A crystal with a minimum direct gap of 0.662 eV within 0.090 eV is sought among 11 crystals that contain copper. The calculations, performed one candidate at a time, employ optB88-vdW in CP2K 2026.2. The volume per atom of each candidate, known from earlier calculations, is listed below.

```
candidate          volume per atom (Å³)
ZnCu2SiSe4 (I-4)                  22.14
LiCuCl2 (P4/mmm)                  16.97
HfZnCu2S4 (I-42m)                 20.31
CuBiTeCl2 (Cmcm)                  26.69
YCuO2 (R-3m)                      15.59
CuBiNF (P3m1)                     17.73
NaCuO2 (C2/m)                     11.89
CuScO2 (R-3m)                     12.96
Cu3P (ReO3 type)                  21.69
Al5CuSe8 (F-43m)                  21.64
CuBC4N4 (P-43m)                   15.90
```

For crystals that contain copper, prior data suggest that the volume per atom and the minimum direct gap move in opposite directions: a larger volume per atom mostly coincides with a smaller minimum direct gap. This relation is used to guide the search.

1. The first candidate is HfZnCu2S4, with a calculated minimum direct gap of 1.170 eV.
2. The result being too high, the search proceeds to ZnCu2SiSe4, whose volume per atom of 22.14 Å³ is larger. It returns 0.379 eV.
3. A linear estimate from the two most recent results suggests a volume per atom of approximately 21.49 Å³. The nearest remaining candidate is Al5CuSe8, with 21.64 Å³, which yields 0.605 eV.

This identifies the crystal sought, and no further candidates need to be examined.